## Lattice parameter c of Cd4TeSe2S (Pmm2) as a function of share of Cd replaced by Zn

The question is this. At what share of Cd replaced by Zn does the lattice parameter c of Cd4TeSe2S (Pmm2) reach 5.9012 Å, within 0.0300 Å? We answer it with PET-MAD-S 1.6 calculations in UPET. Runs are only possible at 0, 25, 50, 75 and 100 %.

At 50 %, the starting point, the value is 5.9926 Å. That is too high. A second point is needed to see the trend. At 25 % the value is 6.0551 Å.

Fit a straight line to the last two points. It meets the target at about 87 %. So the next run is at 75 %, the nearest setting, and gives 5.8446 Å. The search ends without a match. Results for the neighbouring settings 50 % and 75 % bracket 5.9012 Å, but neither is close enough. We keep 75 %, which gives 5.8446 Å. A straight line between them meets the target near 65 %.